# Selection of crystals of space group I4/mmm that contain silver by density of states near the Fermi level

This search looked among 14 crystals of space group I4/mmm that contain silver for one with a density of states near the Fermi level of 0.283 states/eV per atom, within 0.010 states/eV per atom. Candidates were calculated one after another using PBE in GPAW.

Before the search, the volume per atom of each candidate was already known from earlier calculations:

| candidate | volume per atom (Å³) |
|---|---|
| Al3Ag | 17.010 |
| In2Ag | 23.172 |
| Cs2AgF4 | 21.811 |
| ZnAg2 | 16.699 |
| ScAg2 | 18.975 |
| LiTlAg2 | 19.188 |
| In2AgS4 | 23.547 |
| YAg2B2C | 13.845 |
| Hf2Ag | 20.828 |
| YAg2P2 | 18.777 |
| LiAg3 | 17.101 |
| Al2AgS4 | 21.926 |
| Ag | 17.956 |
| AgTe2Se | 26.217 |

The choice of the next candidate was guided by earlier results for crystals of space group I4/mmm that contain silver: in these, a larger volume per atom was mostly found together with a higher density of states near the Fermi level. The first candidate was LiTlAg2, with a density of states near the Fermi level of 0.317 states/eV per atom. To bring the value down, a smaller volume per atom was needed. Ag, with a volume per atom of 17.956 Å³, came next and gave 0.282 states/eV per atom. This crystal met the target of 0.283 states/eV per atom and was therefore the one sought.